At which biaxial strain in the (001) plane does the mean nearest-neighbour distance of Pd2SiGe (P2_1/m) reach 2.458 Å, to within 0.001 Å? Calculations with PBEsol in VASP answer the question. The available runs cover -1.2, 0, +1.2 and +2.4 % and nothing in between.

We start at -1.2 % and obtain 2.446 Å. It is known that stretching a crystal usually moves its atoms apart. With the current value too low, the search moves to 0 % and obtains 2.451 Å. Drawing a straight line through the last two points puts the target near +1.7 %. The closest setting we can use is +1.2 %, and it yields 2.458 Å. The value meets the target of 2.458 Å within the tolerance. The search is complete after three runs.